The strain along [110] under uniaxial stress at which the uniaxial stress of LaAlO3 (cubic perovskite) reaches 8.5 GPa, within 1.0 GPa, is sought here by calculations with MACE-MPA-0 in MACE 0.3.16. The settings considered here are restricted to -3, -1.5, +1.5 and +3 %.

A first calculation at -1.5 % gives -5.0 GPa. It is known that more stretching needs more tensile stress. With the current value too low, the calculation was therefore repeated at +1.5 %, which yielded 4.6 GPa. A straight line through the last two runs reaches the target at about +2.7 %. The nearest available setting, +3 %, gives 8.9 GPa. With this value, the target of 8.5 GPa is met within the tolerance, so the search was ended after three runs.

The calculations are summarised below in the order of their execution.

```
strain (%)  uniaxial stress (GPa)
-1.5                         -5.0
1.5                           4.6
3                             8.9
```